Which of 13 crystals with the rock-salt structure reaches a maximum zone-centre phonon frequency without LO shift of 104 cm⁻¹ within 9 cm⁻¹? I address this with PET-MAD-S 1.6 calculations in UPET 0.3.1, one candidate after another.

Earlier calculations give the mean nearest-neighbour distance for each candidate, as summarised below.

```
candidate  mean nearest-neighbour distance (Å)
YS                                      2.7668
InSb                                    3.0385
ScBi                                    3.0105
ZnS                                     2.5301
InN                                     2.3264
AgI                                     3.0794
CaO                                     2.3992
ScSb                                    2.9473
CuO                                     2.0905
ZnO                                     2.1316
InSe                                    2.9330
CsF                                     3.0089
PbS                                     2.9916
```

Earlier results for crystals with the rock-salt structure show that those with a larger mean nearest-neighbour distance mostly have a lower maximum zone-centre phonon frequency without LO shift. I use this trend to guide the choice of the next candidate.

For the first candidate, YS, the calculation gives 284 cm⁻¹. Since the value is too high, the next candidate should have a larger mean nearest-neighbour distance. I take AgI (3.0794 Å), which yields 50 cm⁻¹. From a linear estimate based on the last two results, I expect the target near a mean nearest-neighbour distance of 3.0073 Å. The nearest remaining candidate is CsF, at 3.0089 Å, which yields 128 cm⁻¹. Following a straight line through the last two results, the target should lie near a mean nearest-neighbour distance of 3.0306 Å. The closest remaining candidate, InSb at 3.0385 Å, gives 97 cm⁻¹. The value agrees with 104 cm⁻¹ within the tolerance, so this crystal is the answer to the search.